The target is a mean nearest-neighbour distance of 2.719 Å for Mg2ZnCdTe4 (Cm), with a tolerance of 0.003 Å. The setting varied is biaxial strain in the (001) plane, and each point is calculated with r2SCAN in GPAW. Runs are restricted to -1.5, 0, +1.5 and +3 %, with no intermediate settings possible.

The search begins at 0 %, with a result of 2.726 Å.

The search moves to -1.5 %, because the value is too high and stretching a crystal usually moves its atoms apart. The result there is 2.713 Å. No available setting reaches the target of 2.719 Å within the tolerance. The target lies between the results at the neighbouring settings -1.5 % and 0 %, but neither is close enough. The closest is -1.5 %, with 2.713 Å. A straight line between the two results reaches 2.719 Å at about -0.8 %.